We look for a formation energy of −0.4318 eV/atom, within 0.1000 eV/atom, among 17 crystals that contain scandium. The candidates are calculated one after the other with PBE, run in GPAW. We start from what is known. The following table lists the mean atomic mass of each candidate.

| candidate | structure | mean atomic mass (u) |
|---|---|---|
| Sc2MnFeO6 | Fm-3m | 29.7 |
| ScInCu2O4 | P312 | 43.9 |
| Ba2ScTaO6 | Fm-3m | 59.7 |
| CaSc2HfO6 | P4/mmm | 40.4 |
| Sc5Sn3 | P6_3/mcm | 72.6 |
| ScAl2BSb4 | P3m1 | 74.6 |
| ScRe6Sn6 | P6/mmm | 144.2 |
| ScN | rock salt | 29.5 |
| Sc2GeTe4 | Cmme | 96.1 |
| ScInO3 | P6_3/mmc | 41.6 |
| Y2Sc3In3N8 | Cmm2 | 48.1 |
| ScHfCo2 | Heusler | 85.3 |
| ScPt3 | Cu3Au type | 157.5 |
| ScPb2BiO6 | P4/mmm | 76.4 |
| Sc4AlInOs2 | Pmmm | 87.8 |
| ScV2N2Cl | P-6m2 | 35.1 |
| KScHf2O6 | P4/mmm | 53.7 |

A trend from earlier results guides the choice. Among crystals that contain scandium, those whose mean atomic mass is higher mostly have a formation energy that is higher.

The first candidate is Sc2MnFeO6, which gives −1.8945 eV/atom. We are below the target, so the next crystal should have a higher mean atomic mass. ScHfCo2 fits, with 85.3 u, and gives −0.4046 eV/atom. This crystal meets the target of −0.4318 eV/atom. The search took two runs.